This page records a search among 12 sheets that contain tin for a band gap of 0.54 eV (tolerance 0.10 eV). Each candidate was calculated individually with r2SCAN as implemented in VASP. Earlier calculations provide the mean nearest-neighbour distance for every candidate, as given in the following table.

```
candidate   mean nearest-neighbour distance (Å)
Sn3Te2Se4                                 2.757
TiSnSe4                                   2.605
GeSnS4                                    2.453
ZrSnTe3S                                  2.727
PtSnTe4                                   2.745
PtSn3Se6S2                                2.546
ZnSn3O4                                   2.086
ZrSnSe4                                   2.695
Hf2GeSnO6                                 2.043
CdSnO2                                    2.202
ScSnSbSe4                                 2.801
HfSnSe4                                   2.683
```

The selection is guided by earlier results for sheets that contain tin: in these, a larger mean nearest-neighbour distance mostly goes with a smaller band gap.

1. Starting with ZnSn3O4, the result is 2.94 eV.
2. The value lies above the target. TiSnSe4, whose mean nearest-neighbour distance is larger at 2.605 Å, is therefore calculated next and gives 0.00 eV.
3. Linear estimate from the last two results: a mean nearest-neighbour distance of about 2.510 Å. The closest remaining candidate is PtSn3Se6S2, at 2.546 Å. It gives 1.28 eV.

No untried candidate has a mean nearest-neighbour distance in the range from 2.546 Å to 2.605 Å, which is where the results so far and the guiding rule place the wanted crystal. The search therefore stops here. The nearest value obtained was 0.00 eV, for TiSnSe4.